Which of 15 crystals of three elements has a maximum zone-centre phonon frequency without LO shift of 245.45 cm⁻¹, within 20.00 cm⁻¹? We calculate the maximum zone-centre phonon frequency without LO shift with PBEsol in the unnamed plane-wave code, one candidate at a time. Earlier calculations give us a starting point: the volume per atom of each candidate, shown in the table below.

| candidate | structure | volume per atom (Å³) |
|---|---|---|
| Si5Ge6Pb | C2 | 22.6 |
| AlNi2W | Heusler | 12.5 |
| Ir3WO8 | Immm | 10.7 |
| Ca2In2O5 | Pmm2 | 15.4 |
| BaCu3O4 | Cmmm | 14.7 |
| Al4Ni3Cu | Cmmm | 12.0 |
| Hf3SiO8 | Immm | 11.3 |
| ScTlS2 | P6_3/mmc | 22.2 |
| Ga5Sb2As3 | Imm2 | 24.9 |
| GaInSe3 | P6_3/mmc | 24.6 |
| Zn4SeS3 | P-43m | 20.0 |
| BaMnF6 | Fm-3m | 20.7 |
| TiGeO4 | I4_1/a | 9.4 |
| Sc3HfN4 | Pm-3m | 11.1 |
| Al4CuIr5 | P4/mmm | 13.2 |

Earlier results for crystals of three elements show that those with a larger volume per atom mostly have a lower maximum zone-centre phonon frequency without LO shift. We use this to guide the choice among the candidates. We begin with Al4CuIr5, which gives 451.24 cm⁻¹. We are too high, which points to a crystal with a larger volume per atom. With 20.0 Å³, Zn4SeS3 fits, and it gives 310.38 cm⁻¹. Drawing a straight line through the last two results, we expect the target near a volume per atom of 23.1 Å³. The closest remaining candidate is Si5Ge6Pb, at 22.6 Å³, which gives 400.49 cm⁻¹. The result for Si5Ge6Pb moved away from the target, against the rule of thumb, so volume per atom is not all that matters. The search goes on. We are too high, which points to a crystal with a larger volume per atom. With 24.9 Å³, Ga5Sb2As3 fits, and it gives 256.46 cm⁻¹. This is the crystal that meets the target, found after four runs.